Crystals that contain oxygen with a prescribed density

The question is which of 11 crystals that contain oxygen has a density of 6.066 g/cm³, within 0.100 g/cm³. The density is calculated with r2SCAN in the unnamed code, one candidate at a time.

The mean atomic mass of each candidate is already known and is listed below.

```
candidate   structure  mean atomic mass (u)
Sr3Bi2O8         R-3m                 62.22
Ba2NbFeO6       Fm-3m                 51.94
AlNi2Cu3O6       C2/m                 35.92
HfTi2GeO8        Pmm2                 39.57
LaYNb2O8           C2                 45.13
YScSi2O7         C2/c                 27.46
CeO2         I4_1/amd                 57.37
TaAl2N3O         Immm                 41.85
Ba2IrO4        I4/mmm                 75.84
HfRu2PbO6      P4/mmm                 68.38
HfSiGeSnO8       Imm2                 43.83
```

Among crystals that contain oxygen, a higher mean atomic mass has mostly come with a higher density in earlier results, which guides the selection. Starting with CeO2, the result is 5.307 g/cm³. This result is too low, so a crystal with a higher mean atomic mass is taken next: Sr3Bi2O8, with a mean atomic mass of 62.22 u. It gives 6.119 g/cm³. The crystal sought is thus found, its value meeting the target of 6.066 g/cm³ within the tolerance.